Out of 11 crystals of space group P4/mmm, which has a Fermi velocity of 9.92 ×10⁵ m/s, within 0.20 ×10⁵ m/s? I computed candidates one after another with PBEsol in GPAW.

Each candidate's volume per atom, from earlier calculations:

```json
[
  {"candidate": "TiVC2", "volume per atom (Å³)": 9.3},
  {"candidate": "CdPdO2", "volume per atom (Å³)": 12.2},
  {"candidate": "ScCu2Pd", "volume per atom (Å³)": 14.4},
  {"candidate": "V2CrFe", "volume per atom (Å³)": 11.7},
  {"candidate": "ZnPbBi2", "volume per atom (Å³)": 26.8},
  {"candidate": "TiRu2Mo", "volume per atom (Å³)": 14.3},
  {"candidate": "GaCuS2", "volume per atom (Å³)": 15.4},
  {"candidate": "Al2TeS", "volume per atom (Å³)": 21.0},
  {"candidate": "AlFe2Rh", "volume per atom (Å³)": 12.3},
  {"candidate": "Ga2FeCo", "volume per atom (Å³)": 11.7},
  {"candidate": "InPbS2", "volume per atom (Å³)": 23.9}
]
```

The choice uses a trend from earlier results for crystals of space group P4/mmm: where the volume per atom is larger, the Fermi velocity is mostly higher too.

Al2TeS goes first and gives a Fermi velocity of 8.28 ×10⁵ m/s.

Too low. A larger volume per atom should help, so the next candidate is InPbS2, with a volume per atom of 23.9 Å³. It gives 6.27 ×10⁵ m/s.

That went against the rule of thumb: InPbS2 is further from the target, so more than the volume per atom matters. As the value fell short of the target, ZnPbBi2, whose volume per atom is larger at 26.8 Å³, was calculated next and gave 10.03 ×10⁵ m/s.

This crystal fits, so the search stops.